Looking for a target density of states near the Fermi level among crystals that contain titanium

This search goes through 11 crystals that contain titanium to find one with a density of states near the Fermi level of 0.47 states/eV per atom, within 0.03 states/eV per atom. The density of states near the Fermi level is calculated for one candidate at a time, using PBE in Quantum ESPRESSO. Before these calculations, all structures were relaxed with PBEsol. The table below gives the mean atomic mass of each candidate, which is known beforehand.

```
candidate           mean atomic mass (u)
Ti2AlPt (P4/mmm)                   79.45
TiAgPd2 (Heusler)                  92.14
TiTaMo2 (Cmm2)                    105.18
Y2Ti2S3O3 (P-4m2)                  41.77
LuTiN2 (P4/mmm)                    62.71
TiSi (P6_3/mmc)                    37.98
HfTiN (Pmn2_1)                     80.12
Ti2NbMoN4 (P4/mmm)                 42.58
Hf2TiNbSi4 (Pmmm)                  76.26
HfTi2N2O (I4mm)                    53.04
La2TiFeO6 (R-3)                    47.75
```

In earlier results for crystals that contain titanium, the crystals with a higher density of states near the Fermi level were mostly the ones with a higher mean atomic mass, so we use the mean atomic mass to guide the search.

1. The first candidate is Hf2TiNbSi4, and its density of states near the Fermi level comes out as 0.51 states/eV per atom.
2. Too high, so the next candidate should have a lower mean atomic mass. We take HfTi2N2O (53.04 u) and get 0.47 states/eV per atom.

The result falls inside the tolerance, so this crystal is the one we were after.